Runs with HSE06 in VASP determine the thickness of a film with (001) faces at which LiAlO2 (P4_12_12) has a band gap of 5.412 eV, within 0.030 eV. The calculations use crystal structures relaxed beforehand with another method, PBEsol. Only the settings 4.7, 7.8, 11 and 14.1 Å are available for this search.

The first run, at 14.1 Å, gives 5.538 eV.

The first result, from a setting at the end of the range, lies above the target. The remaining settings all lie on one side, and the search picks 7.8 Å from them. This run returns 5.404 eV. This lies within the tolerance, so the search stops here.